Calculations with r2SCAN in VASP 6.6.1 were used to find the pressure at which Ba2TiSnO6 (Fm-3m) attains a minimum direct gap of 3.625 eV, within 0.010 eV. The settings available for the runs are limited to 0, 3, 6 and 9 GPa.

A first run was made at 0 GPa and gave 3.453 eV.

Since the first run, at the outermost setting, gave too low a value, only one direction was left open. Accordingly, 6 GPa was examined next, and 3.628 eV was obtained.

The target of 3.625 eV was thus met within the tolerance, and no further runs were made.

By interpolation between the runs, a value of exactly 3.625 eV would be reached at about 5.90 GPa.